The question addressed here is which of 11 crystals of space group R3m that contain nitrogen has a shear modulus of 132.17 GPa, within 4.00 GPa. The shear modulus is calculated with PET-MAD-S 1.6 in UPET, one candidate at a time.

The following table lists the formation energy of the candidates, taken from earlier calculations.

| candidate | formation energy (eV/atom) |
|---|---|
| In5Sb3PN | -0.0060 |
| YSc2InN4 | -1.5702 |
| InBSbN | 0.0065 |
| AlIn4N5 | -0.3395 |
| YSc2GaN4 | -1.6023 |
| Zr2Hf2C3N | -1.3584 |
| AlGa4As3N2 | -0.3012 |
| YSc2AlN4 | -1.8645 |
| B4P3N | -0.3454 |
| ZrTi2Ta2N5 | -1.5811 |
| TiNbN2 | -1.3060 |

The choice is guided by earlier results for crystals of space group R3m that contain nitrogen, in which those with a higher formation energy mostly have a lower shear modulus.

1. The first crystal calculated is YSc2InN4, with the result 119.13 GPa.
2. This is too low, so a crystal with a lower formation energy is taken next: YSc2GaN4, whose formation energy is -1.6023 eV/atom. It gives 105.81 GPa.
3. The result for YSc2GaN4 moved away from the target, contrary to the rule of thumb, so the formation energy is evidently not the only factor. The search continues. As the value falls short of the target, the next candidate is chosen with a lower formation energy. This is YSc2AlN4 (-1.8645 eV/atom), which yields 134.79 GPa.

Having reached the target after three runs, the search ends with this crystal.